At what pressure does the lattice parameter c of W4MoN5 (Cm) come to 5.717 Å, within 0.003 Å? This is answered by calculations with revPBE, carried out in SIESTA. Calculations exist at 0, 4, 8 and 12 GPa. Settings in between were not run.

The search starts at 0 GPa, where the result is 5.781 Å. So far the value is too high. It is known that pressure usually shortens the lattice parameters. This points to 8 GPa as the next setting, and the run there gives 5.736 Å. From a straight line through the last two points, the target lies at about 11.4 GPa. The run at 12 GPa, which is closest to that, gives 5.716 Å. This is within the tolerance, and the search ends after three runs.